Target: a density of 4.29 g/cm³ for AlGaCO (P3m1), to within 0.01 g/cm³. Variable: strain along [0001] under uniaxial stress. Calculations: PBE+D3(BJ), GPAW. Calculations are available only at 0, +1.2, +2.4 and +3.6 %.

Starting at 0 %, the value obtained is 4.32 g/cm³. The result is too high. The next setting, +2.4 %, was taken on the side indicated by the fact that stretching a crystal usually lowers its density. It gave 4.26 g/cm³.

A straight line through the last two results puts the target near +1.2 %. At +1.2 %, the nearest setting available, the value is 4.29 g/cm³. This is within the tolerance of the target, and the search ends.